**Minimum direct gap of TaAgO3 (cubic perovskite) as a function of biaxial strain in the (001) plane**

Runs in FLEUR MaX-R8.1 with PBE are used to find the biaxial strain in the (001) plane at which the minimum direct gap of TaAgO3 (cubic perovskite) comes to 2.24 eV, to within 0.01 eV. Before these calculations, each structure was relaxed using PBEsol. The choice is restricted to -3, -2, -1 and 0 %.

The search begins at 0 %, which gives 2.30 eV. -2 % comes next and gives 2.16 eV. The opening run, made at the end of the range, came out too high, which left only one direction to search. A straight line through the two latest points meets the target at roughly -0.9 %. Next is -1 %, the nearest available, giving 2.23 eV. This is close enough, and the search ends.

Each run is listed below in the order it was done.

```
strain (%)  minimum direct gap (eV)
0                              2.30
-2                             2.16
-1                             2.23
```